The question was at which pressure the minimum direct gap of CaZn2As2 (P-3m1) would reach 0.54 eV, within 0.01 eV. Calculations with PBE in CP2K were used to answer it. The calculations started from structures that had already been relaxed with PBEsol. Only the settings 0, 2, 4 and 6 GPa were open to calculation.

The value obtained in the first run, at 0 GPa, was 0.47 eV. The opening run sat at the limit of the available settings and fell short of the target. With every remaining setting lying on one side, 4 GPa followed and gave 0.61 eV. A straight line through the last two runs reached the target at about 2.0 GPa. The nearest available setting was 2 GPa, which gave 0.54 eV. With this value inside the tolerance, the search was complete after three runs.